Finding the biaxial strain in the (001) plane at which Ge4TeSe3 (Pm) reaches a target density

The question is at which biaxial strain in the (001) plane the density of Ge4TeSe3 (Pm) reaches 5.56 g/cm³, within 0.02 g/cm³. This can be answered with calculations using rev-vdW-DF2 in VASP. The set of settings is fixed at -3.6, -2.4, -1.2 and 0 %, and runs outside that set are not possible.

At -2.4 % the result is 5.68 g/cm³. Here it helps to recall that stretching a crystal usually lowers its density. The value is currently too high, so the next run uses 0 % and gives 5.47 g/cm³. The linear estimate from the last two runs is about -1.0 %. The nearest setting I can use is -1.2 %, and it gives 5.57 g/cm³. That counts as a match for the target, and the search is finished after three runs.